I looked for the biaxial strain in the (0001) plane at which the band gap of TiMnO3 (R-3) hits 1.228 eV (tolerance 0.020 eV), using PBE in CP2K. The crystal structures used here were relaxed with PBEsol first. Runs are only available at -4.5, -3, -1.5 and 0 %.

The first run, at 0 %, gives 1.267 eV. The value from the first run, at the edge of the available settings, is too high. That leaves one direction only, and -1.5 % gives 1.185 eV. So the search ends without a match. Between neighbouring settings -1.5 % and 0 % the result passes 1.228 eV, but neither is close enough. Best is 0 %, giving 1.267 eV. Interpolating linearly, 1.228 eV would be reached at about -0.7 %.